# Screening crystals that contain scandium for a target minimum direct gap

Among 10 crystals that contain scandium, one with a minimum direct gap of 0.95 eV, within 0.10 eV, is sought. Each candidate gets its own optB88-vdW calculation in SIESTA 5.4.2.

Known mean nearest-neighbour distance of the candidates, taken from earlier calculations:

| candidate | structure | mean nearest-neighbour distance (Å) |
|---|---|---|
| Sc2Ge2Te5 | P-3m1 | 2.947 |
| ScN | P6_3/mmc | 2.151 |
| ScInN2 | R-3m | 2.289 |
| Y6ScInN8 | P2/m | 2.397 |
| LiScO2 | P6_3/mmc | 1.867 |
| LuScI2O2 | P4mm | 2.531 |
| Sc2Te2ICl | P3m1 | 2.831 |
| ScSbTe2Se | R3m | 2.900 |
| Ba2Sc4ZrHfO12 | Pm | 2.140 |
| LuScBr2O2 | P4mm | 2.449 |

In crystals that contain scandium, mean nearest-neighbour distance is a useful guide, since earlier results mostly pair a larger mean nearest-neighbour distance with a smaller minimum direct gap. Starting with LuScI2O2: 2.64 eV. Since the value is too high, ScSbTe2Se is tried next for its larger mean nearest-neighbour distance of 2.900 Å. It gives 0.40 eV. Linear estimate from the last two results: a mean nearest-neighbour distance of about 2.809 Å. Next is Sc2Te2ICl (2.831 Å), the closest left, with 1.41 eV. Search closed without a match. The results so far and the search rule put the wanted mean nearest-neighbour distance between 2.831 Å and 2.900 Å, but no untried candidate falls in that range. Closest: Sc2Te2ICl, at 1.41 eV.